Determination of the pressure that gave ZrNCl (R-3m) the wanted mean nearest-neighbour distance

Calculations with PBE+D3(BJ) in VASP were run to find the pressure that brought the mean nearest-neighbour distance of ZrNCl (R-3m) to 2.310 Å within 0.002 Å. Runs were possible only at 0, 1.5, 3, 4.5 and 6 GPa.

The search started at 1.5 GPa, which gave 2.326 Å. Because pressure usually brings the atoms closer together, and because the value so far was too high, the search continued with 3 GPa. This run gave 2.319 Å. By linear estimate from the two latest runs, the target lay near 4.9 GPa. The next run used 4.5 GPa and gave 2.311 Å. The result met the target of 2.310 Å within the tolerance, so no further runs were made.